Runs with HSE06 in the unnamed code were carried out on AlCdSbTe (R3m) to find the share of Al replaced by Ga that gives a density of 5.22 g/cm³, within 0.03 g/cm³. The choice of setting is confined to 0, 33.3, 66.7 and 100 %, as runs cannot be performed anywhere else.

A first run was made at 0 %, giving 5.05 g/cm³. Since the first run, at an extreme setting, gave a value that was too low, the settings on one side only are left. The next run is made with 33.3 %, giving 5.23 g/cm³.

The tolerance is met, so the search is ended here. The setting that would give exactly 5.22 g/cm³ is estimated at about 31.4 % by interpolation between the runs.